## Biaxial strain in the (001) plane needed to reach a target strain normal to the plane for PtSnTe2S2 (P2/m)

At which biaxial strain in the (001) plane does the strain normal to the plane of PtSnTe2S2 (P2/m) reach -0.996 %, within 0.100 %? Calculations with PBEsol in GPAW answer this. Runs are possible only at -1.5, -0.75, +0.75 and +1.5 %.

With -1.5 % as the starting point, the value is 1.121 %. Next is +0.75 %, chosen because a crystal that is stretched in a plane usually gets thinner across it and the value so far is too high. It gives -0.516 %. A straight line through the last two runs reaches the target at about +1.41 %. The nearest available setting, +1.5 %, gives -1.004 %. The target of -0.996 % is met within the tolerance, and the search is complete after three runs.